Screening of crystals that contain iron by mean nearest-neighbour distance

The search covers 10 crystals that contain iron and seeks a mean nearest-neighbour distance of 2.137 Å, within 0.020 Å. The mean nearest-neighbour distance of each candidate is calculated separately with PBEsol in VASP. Each candidate's mean atomic mass is known in advance and appears in the following table.

| candidate | mean atomic mass (u) |
|---|---|
| FeCo3Ni2 (P3m1) | 58.3 |
| FeMo7 (Im-3m) | 90.9 |
| La2FeCoO6 (C2/m) | 48.9 |
| Fe2CoPd (Pmmm) | 69.3 |
| TiGaFe2 (Heusler) | 57.3 |
| FeSi (P6_3/mmc) | 42.0 |
| NaY2FeO6 (R-3) | 35.3 |
| La2FeBiO6 (R-3) | 63.9 |
| FeCoBi2O6 (R3) | 62.9 |
| TiFe2BiO6 (C2/m) | 46.5 |

For crystals that contain iron, earlier results indicate that the mean atomic mass and the mean nearest-neighbour distance mostly rise together: a higher mean atomic mass tends to accompany a larger mean nearest-neighbour distance. The choice of candidates follows this.

The calculation for TiFe2BiO6, taken first, yields 1.846 Å. Too low a value calls for a higher mean atomic mass, so FeCoBi2O6 (62.9 u) follows. It gives 2.006 Å. The result lies below the target. The search therefore moves to Fe2CoPd, whose mean atomic mass is higher at 69.3 u, and obtains 2.486 Å. The last two results, joined by a straight line, point to a mean atomic mass of about 64.6 u. La2FeBiO6, with 63.9 u, is the closest remaining candidate and gives 2.124 Å. The crystal therefore meets the requirement, and no further candidate is examined.